**Control of the volume per atom of Si (C2/m) by biaxial strain in the (010) plane**

This search seeks the biaxial strain in the (010) plane at which the volume per atom of Si (C2/m) equals 22.105 Å³ within 0.060 Å³, computed with HSE06 in the unnamed code. Calculations are available only at 0, +1.2, +2.4 and +3.6 %.

The first run, at 0 %, gives 20.899 Å³. The value is too low. Since stretching a crystal usually gives it more volume, the next setting is +2.4 %, which gives 21.697 Å³. A linear estimate from the last two runs points to about +3.6 %. We run the nearest setting, +3.6 %, and obtain 22.120 Å³. With this result within tolerance, the search for 22.105 Å³ ends.